The volume per atom of NaLiS (half-Heusler) as a function of share of Na replaced by Ag

At which share of Na replaced by Ag does the volume per atom of NaLiS (half-Heusler) reach 19.360 Å³, within 0.090 Å³? I answer this question with calculations using PBE in GPAW. The available data are limited to the settings 0, 25, 50, 75 and 100 %.

The run at 75 %, with which I began, gives 18.523 Å³. The result falls short of the target. To learn which way to proceed, I ran a second calculation at 50 %, with the result 18.938 Å³. A linear estimate from the last two results places the target near 25 %. I therefore ran at 25 %, the closest setting available, which gives 19.411 Å³. This meets the target of 19.360 Å³ within the tolerance, which concludes the search.